### Matching a specified bulk modulus among crystals that contain oxygen

Objective: identify which of 10 crystals that contain oxygen has a bulk modulus of 132.81 GPa, within 3.00 GPa. The bulk modulus is calculated for one candidate at a time with PBE+D3 in CP2K.

Earlier calculations give the following values of volume per atom for the candidates.

```
candidate  structure  volume per atom (Å³)
Mg3CdO4        Pm-3m                 10.95
MgCdO2        P4/mmm                 11.97
Bi4PBrO4        C2/m                 19.83
Bi4PIO4         C2/m                 20.56
ZnO         P4_2/mnm                 12.84
LuGa3O6           Cm                 12.05
TeSO6            R-3                 10.13
ZnO         wurtzite                 12.31
CdO        rock salt                 13.58
SrO        rock salt                 17.25
```

Selection rule, valid for crystals that contain oxygen: a larger volume per atom mostly indicates a lower bulk modulus, according to earlier results. Run 1, CdO: 125.02 GPa. To raise the result, ZnO (wurtzite) is chosen, whose volume per atom is smaller (12.31 Å³). Its value is 128.56 GPa. Linear estimate: target at volume per atom ≈ 10.79 Å³. Nearest remaining candidate: Mg3CdO4, volume per atom 10.95 Å³. Result: 136.78 GPa. A straight line through the last two results puts the target at a volume per atom of about 11.61 Å³. Of the remaining candidates, MgCdO2 (11.97 Å³) comes nearest. It gives 133.20 GPa. The search is complete: the crystal sought has been identified after four runs.